Screening crystals of space group P4/mmm for a target formation energy

Among 14 crystals of space group P4/mmm, one with a formation energy of -1.5030 eV/atom, within 0.0900 eV/atom, is sought. Calculations with LDA in SIESTA are run one candidate at a time. For each candidate, earlier calculations provide the mean nearest-neighbour distance. These values are given in the table.

```
candidate  mean nearest-neighbour distance (Å)
Al2NiRu                                  2.509
NbRhIr2                                  2.718
Li3Sb                                    2.902
CrMoO6                                   1.816
Ba2GePbO6                                2.144
MnFe2Co                                  2.393
V13Ni3                                   2.504
GaInSb2                                  2.929
Li5InTeN2                                2.127
W2MoO9                                   1.887
ScInN2                                   2.264
AlCdS2F                                  2.242
NbV3                                     2.621
Ge2SnS3                                  2.687
```

For crystals of space group P4/mmm, earlier results link the mean nearest-neighbour distance and the formation energy. A larger mean nearest-neighbour distance mostly means a higher formation energy. The choice of candidates follows this rule.

First, GaInSb2 is calculated. The result is 0.0374 eV/atom.

The value exceeds the target. AlCdS2F, whose mean nearest-neighbour distance is smaller at 2.242 Å, is calculated next. It gives -1.4525 eV/atom.

The value fits the target within the tolerance. The search ends after two runs.